I ask at which biaxial strain in the (110) plane the density of Au (fcc) reaches 17.65 g/cm³, within 0.01 g/cm³, and answer this with revPBE calculations in SIESTA 5.4.2. Only the settings -2.4, -1.2, 0, +1.2 and +2.4 % could be computed, so the answer has to be chosen from among them.

My first run, at 0 %, gives 17.47 g/cm³. At this point my result was too low. It is known that stretching a crystal usually lowers its density, so the next setting I chose was -2.4 %, and it yielded 17.65 g/cm³. This is close enough to 17.65 g/cm³ to meet the tolerance, and I stopped there.